**Setting the effective electron mass of NbInO4 (Cmmm) by varying the biaxial strain in the (001) plane**

Using PBEsol in VASP 6.6.1, we search for the biaxial strain in the (001) plane at which the effective electron mass of NbInO4 (Cmmm) equals 0.549 mₑ, give or take 0.006 mₑ. Since calculations could be done at -1, 0, +1 and +2 % only, the question must be answered among these values.

Starting at 0 %, we find 0.627 mₑ.
This is too high, and a single run does not tell us which way to move, so a second run is made at −1 %. It gives 0.674 mₑ.
A straight line through the last two runs reaches the target at about +1.7 %. The nearest available setting is +2 %, which gives 0.549 mₑ.
This lies within the tolerance, so 0.549 mₑ counts as reached after three runs in total.